## Determination of the shear strain between [001] and [010] yielding a specified mean nearest-neighbour distance for HfTi5C3N3 (Pm)

A mean nearest-neighbour distance of 2.1159 Å, within 0.0010 Å, was sought for HfTi5C3N3 (Pm) by varying the shear strain between [001] and [010]. All runs were performed with WC in SIESTA 5.4.2. The settings available for the runs are limited to 0, +1.5, +3 and +4.5 %.

The first run, at 0 %, gave 2.1310 Å.

With the first run placed at the end of the range and its value found to be too high, the settings on one side were excluded. The calculation at +1.5 % followed and gave 2.1254 Å.

A straight line through the last two runs reaches the target at about +4.0 %. The nearest available setting, +4.5 %, gave 2.1039 Å.

According to a straight line through the two latest results, the target lies at about +2.8 %. At +3 %, the nearest possible setting, 2.1154 Å was obtained.

This result is within the tolerance, so the search was concluded.